This memo records a search for the thickness of a film with (110) faces at which TaNbP2 (Pmm2) reaches a mean nearest-neighbour distance of 2.463 Å, give or take 0.001 Å. All runs use PET-OMAD-S in UPET 0.3.1. I can run the calculation at 3.5, 5.9, 8.2 and 10.5 Å and at no other setting.

At 8.2 Å the result is 2.468 Å.

This is above the target, but one run alone does not show the trend. The second run, at 5.9 Å, gives 2.463 Å. The result is within tolerance of the target, so no further runs are needed. Total: two runs.